Which of 13 crystals that contain gallium has a formation energy of -0.4332 eV/atom, within 0.0300 eV/atom? To answer this, the formation energy is calculated with LDA in CP2K 2026.2 for one candidate after another. Earlier calculations give the mean nearest-neighbour distance of each candidate, as listed below.

| candidate | structure | mean nearest-neighbour distance (Å) |
|---|---|---|
| AlGa2B3N6 | P3m1 | 1.750 |
| Al2GaIn2P5 | Cm | 2.380 |
| Ga2InN3 | P6_3mc | 1.962 |
| GaBAsN | P3m1 | 2.068 |
| Ga4InP5 | Imm2 | 2.355 |
| Al3GaP4 | Cc | 2.347 |
| Al3Ga2Sb3As2 | R3m | 2.524 |
| AlGa2InAs4 | I-42m | 2.456 |
| Ga2GeTe4 | R3m | 2.760 |
| YGaO3 | R3c | 1.989 |
| AlGa3SbN3 | P3m1 | 2.014 |
| AlGaCuAgTe4 | I-4 | 2.578 |
| AlGa5N6 | P31m | 1.911 |

For crystals that contain gallium, earlier results indicate that the formation energy is mostly higher where the mean nearest-neighbour distance is larger. The choice of candidates follows this trend.

The first candidate is AlGa3SbN3, and its formation energy comes out at -0.5098 eV/atom.

That is too low. A candidate with a larger mean nearest-neighbour distance is needed, so GaBAsN (2.068 Å) comes next and gives -0.4457 eV/atom.

This crystal meets the requirement, and the search ends here.